This record follows a search through 13 crystals that contain cobalt for a volume per atom of 13.235 Å³, within 0.300 Å³. Each candidate is calculated in turn with PBE, using VASP.

Each candidate's mean atomic mass is known in advance and appears in the table below.

| candidate | mean atomic mass (u) |
|---|---|
| MgCoO2 (Pmmm) | 28.81 |
| La2Co12As7 (P-6) | 71.88 |
| Al2CoPtMo12 (Fm-3) | 91.21 |
| Co2Ni2As3P (Pmm2) | 61.37 |
| Mg3Co11As6P (Pm) | 57.22 |
| TiAlCoCu (P4mm) | 49.33 |
| Tb13Mg7Co4 (R3m) | 103.00 |
| FeCoNi2 (P-3m1) | 58.04 |
| Co5NiAg6 (P3m1) | 83.38 |
| AlInCoCu (P4mm) | 66.07 |
| Co2PBr (R3m) | 57.19 |
| CoPt2Si6 (Immm) | 68.62 |
| Fe7Co (C2/m) | 56.23 |

For crystals that contain cobalt, earlier results suggest that a higher mean atomic mass usually comes with a larger volume per atom, and the search follows this.

For the first candidate, Co2PBr, the volume per atom comes out as 17.927 Å³. The value is too high, which points to a lower mean atomic mass. The next choice, MgCoO2 at 28.81 u, yields 9.488 Å³. A straight line through the two latest results meets the target at a mean atomic mass of about 41.41 u, so the next candidate is TiAlCoCu, at 49.33 u. It yields 13.136 Å³. So this is the crystal that was looked for, and no further candidates need to be checked.